Identification of a crystal with a given band gap among crystals that contain tellurium

The aim is to identify, among 10 crystals that contain tellurium, a crystal with a band gap within 0.05 eV of 0.66 eV. The band gap is obtained with TPSS in VASP for a single candidate at a time. All structures used here were first relaxed with r2SCAN.

As a guide, the table below gives the mean atomic mass, which is known for every candidate:

<table>
<tr><th>candidate</th><th>structure</th><th>mean atomic mass (u)</th></tr>
<tr><td>Zn4TeSeS2</td><td>P3m1</td><td>66.53</td></tr>
<tr><td>Cd4Te3Se</td><td>R3m</td><td>113.93</td></tr>
<tr><td>Zn3TeSeS</td><td>Imm2</td><td>72.46</td></tr>
<tr><td>MgTe</td><td>rock salt</td><td>75.95</td></tr>
<tr><td>AlInCdTe2S2</td><td>C2</td><td>81.93</td></tr>
<tr><td>GaBiTe3</td><td>C2/m</td><td>132.30</td></tr>
<tr><td>HgTe4S</td><td>Pmmn</td><td>123.84</td></tr>
<tr><td>In2TeSe</td><td>P4/mmm</td><td>109.05</td></tr>
<tr><td>Mg3Zn2CdTe6</td><td>P31m</td><td>90.14</td></tr>
<tr><td>Hg5Te4Se</td><td>I-4m2</td><td>159.23</td></tr>
</table>

Within crystals that contain tellurium, earlier calculations show that a smaller band gap mostly accompanies a higher mean atomic mass. Candidates are chosen with this in mind.

The search begins with In2TeSe. Its band gap is calculated to be 0.00 eV. The value lies below the target. The search therefore turns to MgTe, whose mean atomic mass of 75.95 u is lower, and obtains 0.68 eV. This value agrees with the target of 0.66 eV within the tolerance, so this crystal is the one sought.